Calculations with r2SCAN in GPAW 26.7.0 are used to identify which of 11 crystals of space group P-4m2 has a shear modulus of 42.8 GPa, within 3.0 GPa. The candidates are treated one at a time. For each candidate, the formation energy has been obtained in earlier calculations. These values are as follows.

\begin{tabular}{lr}
\hline
candidate & formation energy (eV/atom) \\
\hline
CsKMgSe2 & -1.026 \\
Ge3C & 0.526 \\
Ga2SbP & -0.303 \\
B2SbAs & 0.158 \\
ZnGeAs2 & -0.212 \\
TlCuS2 & -0.344 \\
In2SbP & -0.264 \\
Zn3HgSe4 & -0.697 \\
GaInAs2 & -0.406 \\
HgCdSe2 & -0.516 \\
CsKMgTe2 & -0.899 \\
\hline
\end{tabular}

Earlier results for crystals of space group P-4m2 show that those with a higher formation energy mostly have a higher shear modulus. This guides the choice of candidates.

The search begins with HgCdSe2, which gives 14.3 GPa. This is too low, so a crystal with a higher formation energy is taken next: ZnGeAs2, whose formation energy is −0.212 eV/atom. It gives 41.6 GPa. Having reached the target after two runs, the search ends with this crystal.